# Finding the biaxial strain in the (0001) plane that gives Zr2Hf2CN3 (P3m1) a chosen volume per atom

Using PBEsol in VASP, we look for the biaxial strain in the (0001) plane that brings the volume per atom of Zr2Hf2CN3 (P3m1) to 11.57 Å³, within 0.04 Å³. The set of allowed settings is limited to -1.5, 0, +1.5 and +3 %.

We start at 0 %. This gives 11.81 Å³. At this point the value is too high. It is known that stretching a crystal usually gives it more volume, so the search moves to -1.5 %. The result there is 11.54 Å³. This is within the tolerance, so the search ends after two runs.